### Al4SbAs3 (Pmm2): lattice parameter b against share of As replaced by P

At which share of As replaced by P does the lattice parameter b of Al4SbAs3 (Pmm2) come to 8.298 Å? The answer is found by calculations with PBE in VASP 6.6.1. A deviation of up to 0.010 Å is accepted. Only the settings 0, 33.3, 66.7 and 100 % are available for runs.

The first run is at 100 %. It gives 8.050 Å. With 66.7 %, the second run gives 8.123 Å. It is chosen because the first run, made at the end of the range, gave a value that is too low. Only one side of the range was left to search. The last step went in the right direction but not far enough. The next run goes further, to 33.3 %. It gives 8.210 Å. The value approached the target but did not reach it. The setting is moved further, to 0 %. There the value is 8.295 Å. The result matches the target of 8.298 Å within the tolerance. No further runs are needed.